**Search among films with (11-20) faces for a crystal with a prescribed electron affinity**

The search concerned 13 films with (11-20) faces. An electron affinity of 4.23 eV, with a tolerance of 0.06 eV, was to be found, and the candidates were calculated one at a time at the HSE06 level with VASP 6.6.1. The calculations were based on structures relaxed in advance with PBE.

The candidates are listed below together with their band gap, taken from earlier calculations.

```
candidate	crystal structure	film	band gap (eV)
ScAlN2(11-20)	R-3m	7.6 Å	1.61
Li2ICl(11-20)	R-3m	8.0 Å	4.89
In2AsP(11-20)	R3m	6.4 Å	1.17
GaInS3(11-20)	R3c	12.9 Å	2.46
GeSnTeSe(11-20)	R3m	6.3 Å	0.91
B2PN(11-20)	P3m1	7.2 Å	1.89
GaIn2Sb2As(11-20)	P3m1	6.7 Å	0.88
MgZnO2(11-20)	P3m1	6.6 Å	3.81
BeTe(11-20)	wurtzite	12.0 Å	3.03
Cd3SeS2(11-20)	P3m1	6.4 Å	2.59
NaBiTeSe(11-20)	R3m	6.5 Å	1.19
Cd3TeSeS(11-20)	P3m1	8.8 Å	2.16
Sc3Al2InN6(11-20)	–	9 Å, In at the surface	1.44
```

Earlier results for films with (11-20) faces show that those with a larger band gap mostly have a smaller electron affinity. This is used to guide the choice of candidates.

A first calculation for GeSnTeSe(11-20) gave 4.08 eV.

A result below the target was obtained, so GaIn2Sb2As(11-20) was selected, having a smaller band gap of 0.88 eV. The calculation gave 4.25 eV.

This crystal meets the tolerance and is recorded as the result of the search, which required two runs.